At which biaxial strain in the (001) plane does the band gap of Cd2PbF6 (I4/mmm) reach 2.364 eV, within 0.020 eV? This section answers the question with PBE calculations in GPAW 26.7.0. You may choose only among -1.5, 0, +1.5 and +3 %, since no other settings can be run.

At 0 %, the first run gives a value of 2.563 eV. This is too high, and a single run does not show which way to go. So a second run is made at -1.5 %. It gives 2.658 eV.

The last two runs define a straight line, which crosses the target at about +3.1 %. At +3 %, the nearest available setting, the result is 2.352 eV. That is close enough to 2.364 eV, and no further runs are needed.